For SrNbO3 (cubic perovskite), we seek the strain along [110] under uniaxial stress at which the minimum optical phonon frequency comes to 70.2 cm⁻¹ within 0.5 cm⁻¹, using PET-OMAD-S calculations in UPET. Calculations are available only at -1.5, -1, -0.5 and 0 %, so the answer must be chosen from these settings.

Starting at 0 % gives 77.8 cm⁻¹. The opening run, at the outermost setting, returned a value that is too high. The remaining candidates all lie on one side of it, so -0.5 % follows, with a result of 73.8 cm⁻¹. A straight line through the last two runs reaches the target near -0.95 %. The nearest available setting, -1 %, gives 70.1 cm⁻¹. This agrees with the target of 70.2 cm⁻¹ within the tolerance, so the search ends after three runs.